**Searching crystals that contain selenium for a target density**

The question here is which of 13 crystals that contain selenium has a density of 7.634 g/cm³, to within 0.200 g/cm³. We calculate the density for one candidate at a time with PBEsol in GPAW. The mean atomic mass of all candidates is already available, as shown in the following table.

```
candidate      structure  mean atomic mass (u)
Cd4Te3Se            C2/m                113.93
SnPb2TeSe2          Imm2                136.44
LiScSe2            P-6m2                 52.46
KLiAg6Se4             Cm                 84.10
AgSbSe2           P4/mmm                 96.89
CuPtSeO              R3m                 88.40
YSe          zinc blende                 83.94
Ag3AsSe4           I-42m                 89.30
Hg6SeS5             P3m1                120.23
Mg2Cu4Se3S3         P3m1                 52.99
TiNbV2Se8           Cmm2                 72.87
In2SeS            Pmn2_1                 85.17
MgZnSeS             Pmm2                 50.18
```

Earlier results for crystals that contain selenium show that those with a higher mean atomic mass mostly have a higher density, which guides the choice.

1. The search begins with KLiAg6Se4, giving 6.221 g/cm³.
2. This is below the target, so we move to a crystal with a higher mean atomic mass, namely Cd4Te3Se (113.93 u), which gives 7.372 g/cm³.
3. From a straight line through the last two results, the mean atomic mass we want is about 120.72 u. The nearest remaining candidate is Hg6SeS5 (120.23 u), giving 7.627 g/cm³.

This crystal is the one sought, which ends the search after three runs.